Our goal is a mean nearest-neighbour distance of 2.288 Å for CoNi5Ir2Si8 (Pm), within 0.001 Å, and the setting we can change is the pressure. We find it by running PET-OMAD-S calculations in UPET 0.3.1. The settings available to us are limited to 0, 1.5, 3 and 6 GPa, so the search has to stay within these values.

To start, we run the calculation at 6 GPa. It gives 2.269 Å.

The value so far is too low. We know that pressure usually brings the atoms closer together, so the next setting should lie on the side this points to. We try 3 GPa, which gives 2.278 Å.

If we draw a straight line through the last two results, it meets the target at roughly −0.3 GPa. We take the closest available setting, 0 GPa, and get 2.288 Å.

Because this is within the tolerance, the search is finished after three runs.

The following table gathers the runs we have just walked through, from first to last.

```
pressure (GPa)  mean nearest-neighbour distance (Å)
6                                             2.269
3                                             2.278
0                                             2.288
```